# LaAlO3 (R-3c): setting the minimum direct gap by biaxial strain in the (11-20) plane

This section looks for the biaxial strain in the (11-20) plane that brings the minimum direct gap of LaAlO3 (R-3c) to 3.479 eV within 0.030 eV. Each run is a PBEsol calculation in VASP 6.6.1. You can pick from 0, +1, +2 and +3 %, and no other settings are possible for the runs.

Starting at 0 %, we obtain 3.977 eV. The first run, at the outermost setting, gave a value that is too high. With that, the search can only move in one direction. Next comes +2 %, with a result of 3.468 eV. The result lies within the tolerance, which completes the search.